I search 9 crystals that contain osmium for a density of states near the Fermi level of 0.26 states/eV per atom ± 0.04 states/eV per atom, calculating one candidate after another with PBEsol in the unnamed plane-wave code. The table below lists the mean nearest-neighbour distance of every candidate, taken from earlier calculations.

```
candidate          mean nearest-neighbour distance (Å)
Ca2GaOsO6 (Fm-3m)                                2.084
HoOs2Ge2 (I4/mmm)                                2.591
OsSi (CsCl type)                                 2.541
OsS2 (rutile)                                    2.308
Pt4Os (R-3m)                                     2.713
YOs2Si2 (I4/mmm)                                 2.536
ThOs2Ge2 (I4/mmm)                                2.615
OsSe2 (rutile)                                   2.433
LiOsGe2O6 (Fm-3m)                                2.031
```

Within crystals that contain osmium, earlier results link a larger mean nearest-neighbour distance to a higher density of states near the Fermi level in most cases. I let this steer the search. I start with ThOs2Ge2, which gives 0.56 states/eV per atom. That is too high, so I turn to a crystal with a smaller mean nearest-neighbour distance: OsSe2, at 2.433 Å. It gives 0.34 states/eV per atom. A straight line through the last two results puts the target at a mean nearest-neighbour distance of about 2.367 Å. Of those left, OsS2 comes nearest (2.308 Å), and it gives 0.28 states/eV per atom. It matches the target of 0.26 states/eV per atom, and I stop after three runs.